## Finding the shear strain between [001] and [110] that gives CdS (zinc blende) the wanted minimum direct gap

To find out at which shear strain between [001] and [110] the minimum direct gap of CdS (zinc blende) equals 0.86 eV within 0.01 eV, a series of PBEsol runs was made in the unnamed code. The available runs cover 0, +2.25, +4.5 and +6.75 %, and nothing in between or beyond.

We start at 0 %, which gives 1.01 eV. An extreme setting was tried first. The value there is too high. Only one direction is left open. Setting +2.25 % is run next. It yields 0.97 eV. The last two points, joined by a straight line, hit the target at about +8.4 %. At +6.75 %, the nearest setting on offer, the result is 0.86 eV. That result is within the tolerance, which ends the search.